Which of the crystals of two elements reaches the wanted effective hole mass

Which of 10 crystals of two elements has an effective hole mass of 1.238 mₑ, within 0.080 mₑ? The candidates were calculated one at a time with r2SCAN+rVV10 in VASP 6.6.1 to answer this.

Earlier calculations give the band gap of every candidate, and these values are collected in the following table.

| candidate | structure | band gap (eV) |
|---|---|---|
| Mg2Ge | antifluorite | 0.39 |
| Ta2O5 | Cmmm | 2.64 |
| MgO | P4/mmm | 2.23 |
| CsF | rock salt | 6.07 |
| SnO2 | rutile | 1.77 |
| MoO3 | Pnma | 2.25 |
| B2S3 | R-3c | 1.53 |
| BeTe | zinc blende | 2.29 |
| ZrO2 | rutile | 4.10 |
| Bi2Te3 | R-3m | 0.68 |

The choice of candidates was guided by a trend seen earlier for crystals of two elements: where the band gap is larger, the effective hole mass is mostly larger as well.

The first calculation, for MgO, gives an effective hole mass of 2.467 mₑ. To bring the value down, the search moves to a smaller band gap and takes Mg2Ge (0.39 eV), which gives 0.201 mₑ. The two most recent results, joined by a straight line, point to a band gap near 1.23 eV, and B2S3, with 1.53 eV the closest of those left, gives 0.563 mₑ. The value is too low, which points to a crystal with a larger band gap, and SnO2, whose band gap is 1.77 eV, yields 1.401 mₑ. After four runs, the search closes without finding the crystal. The rule that guided it, applied to the values obtained, calls for a band gap from 1.53 eV to 1.77 eV, but no remaining candidate has a band gap in that range. The closest value came from SnO2, which gave 1.401 mₑ.